Matching a target band gap within crystals of three elements

Candidates from 12 crystals of three elements are calculated one by one with LDA in GPAW 26.7.0 until one has a band gap of 1.48 eV within 0.10 eV. Prior to these calculations, the structures were relaxed with PBEsol.

The table gives the known mean atomic mass of each candidate.

```
candidate     structure  mean atomic mass (u)
Rb3NbO8           I-42m                  39.8
MgTiO3              R-3                  24.0
Cu3TeSe2           P3m1                  79.4
Ni3PdSi4             Pm                  49.4
Mg2ZnO3          I4/mmm                  27.0
MgHg3O4              Pm                  86.3
Sc2AlN3            Immm                  26.5
Ca3AsN             Pnma                  41.8
ZrTa2C3           P-3m1                  81.5
LuNiP      half-Heusler                  88.2
Ga2SbAs            Pmm2                  84.0
Mn6AlGa          P4/mmm                  53.3
```

Among crystals of three elements, a higher mean atomic mass has mostly gone with a smaller band gap in earlier results. The choice is guided by this.

1. Rb3NbO8 comes first and gives 2.76 eV.
2. Since the result is too high, we turn to a higher mean atomic mass and take Mn6AlGa (53.3 u). It gives 0.00 eV.
3. From the last two results, a straight line suggests a mean atomic mass of about 46.1 u. Ni3PdSi4, with 49.4 u, is nearest among the rest and gives 0.00 eV.
4. A lower mean atomic mass should raise the result, so Ca3AsN (41.8 u) is calculated next, giving 0.79 eV.

Based on the results so far and the search rule, the wanted crystal should have a mean atomic mass between 39.8 u and 41.8 u, but none of the untried candidates falls in this range. The closest result was that of Ca3AsN, 0.79 eV.